# Selecting from crystals that contain silicon by mean nearest-neighbour distance

Among 11 crystals that contain silicon, we seek one with a mean nearest-neighbour distance of 2.8014 Å ± 0.0400 Å, computing candidates in turn with PBE+D3(BJ) using VASP 6.6.1. Already known for all candidates is the mean atomic mass, shown below.

```
candidate           mean atomic mass (u)
SiGe2CN4O2 (P1)                       27
HgSiSb2 (R3m)                        118
SiSnS4 (P2/m)                         46
Si2Bi2O (I4/mmm)                      98
ZrHfSi2O8 (Pmm2)                      38
ZnAg2SiSe4 (P-3m1)                    78
SiO2 (P3_121)                         20
Si4SnC7 (P-6)                         26
SiTe2 (CdI2 type)                     94
SiSe2 (P2_1/c)                        62
Cu2SiP2Cl2 (Fmm2)                     41
```

Guided by earlier results, in which crystals that contain silicon with a higher mean atomic mass mostly show a larger mean nearest-neighbour distance, the search proceeds accordingly. We start with Si2Bi2O, whose mean nearest-neighbour distance comes out as 2.1200 Å. This is too low, so a crystal with a higher mean atomic mass follows: HgSiSb2 (118 u), giving 2.8082 Å. With this result, the crystal matching 2.8014 Å is found.